The question was which of 9 crystals of space group Pnma has a melting point of 887 K, within 40 K. The melting point had to be calculated with PBEsol in VASP 6.6.1 for one candidate at a time. Melting points come from a machine-learned potential, with a correction to PBEsol.

Earlier calculations provide the formation energy for all of the candidates, which I list here.

```
candidate  formation energy (eV/atom)
NiGe                          -0.3739
AlAu                          -0.4306
YNi                           -0.4274
GaAu                          -0.2549
AlNi                          -0.5820
LaSi                          -0.7782
AuSn                          -0.1970
YPt                           -1.2327
NiSi                          -0.5916
```

For crystals of space group Pnma, earlier results indicate that the melting point is mostly lower where the formation energy is higher. The choice of candidates followed this.

I began with YPt, whose melting point came out as 1915 K.

To bring the value down, the next crystal needed a higher formation energy. I took AlAu, with -0.4306 eV/atom, and the result was 869 K.

The search can stop here, as this crystal matches the target value, 887 K.